For Zn2SeS (P3m1), the minimum direct gap depends on the thickness of a film with (11-20) faces. The aim is to find the setting that gives 4.69 eV within a tolerance of 0.04 eV, and PBE0+D3(BJ)-ATM calculations in the unnamed plane-wave code are used for this. All structures used here had been relaxed beforehand, with r2SCAN. It is assumed that runs are possible at 3.9, 5.8, 7.8 and 9.7 Å and at no other settings.

First, the calculation is carried out at 5.8 Å. The result is 4.26 eV. A value below the target is obtained, and a second point is needed to see the trend. At 3.9 Å, the result is 4.71 eV. The result agrees with the target within the tolerance, so the search is stopped after two runs.